Out of 12 crystals of space group I-42d, I wanted one whose minimum direct gap came to 2.18 eV within 0.10 eV. I ran HSE06 calculations in VASP, one candidate after another. The geometries came from an earlier relaxation with r2SCAN. Each candidate's mean atomic mass was known in advance and is given here.

| candidate | mean atomic mass (u) |
|---|---|
| HfSe2 | 112.14 |
| BeGeN2 | 27.41 |
| GaCuSe2 | 72.80 |
| CdGeAs2 | 83.72 |
| CdSiAs2 | 72.58 |
| Cd2TeSe | 107.85 |
| SnS2 | 60.94 |
| GeS2 | 45.58 |
| CdSnAs2 | 95.24 |
| GeSe2 | 76.86 |
| InAgS2 | 71.70 |
| ZnBeS2 | 34.63 |

Among crystals of space group I-42d, earlier results showed mean atomic mass and minimum direct gap mostly moving in opposite directions: a higher mean atomic mass usually meant a smaller minimum direct gap. This guided the choice.

1. The search began with SnS2, for which I got 3.02 eV.
2. That was too high, so I took a crystal with a higher mean atomic mass next: GeSe2, with a mean atomic mass of 76.86 u. It gave 2.79 eV.
3. The result was above the target, so the next candidate needed a higher mean atomic mass. I chose CdGeAs2 (83.72 u), which gave 0.46 eV.

No untried candidate had a mean atomic mass between 76.86 u and 83.72 u, which is where the results and the search rule placed the crystal we were after. I closed the search at that point. The closest value came from GeSe2, at 2.79 eV.